At which biaxial strain in the (0001) plane does the density of BaTiO3 (P6_3/mmc) come to 6.091 g/cm³, within 0.010 g/cm³? We determine this with rigid-ion Morse in LAMMPS. The available settings are -3, -2, -1 and 0 %, and no others.

The first run, at 0 %, gives 5.818 g/cm³.

So far the result is too low, and stretching a crystal usually lowers its density. The search therefore continues with -2 % and obtains 6.002 g/cm³.

A linear estimate from the last two runs places the target near -3.0 %. We run at -3 %, the closest setting available, and obtain 6.097 g/cm³.

The result meets the target within the tolerance, and the search stops after three runs.

The following table gathers all runs from this section in the order of their execution.

| strain (%) | density (g/cm³) |
|---|---|
| 0 | 5.818 |
| -2 | 6.002 |
| -3 | 6.097 |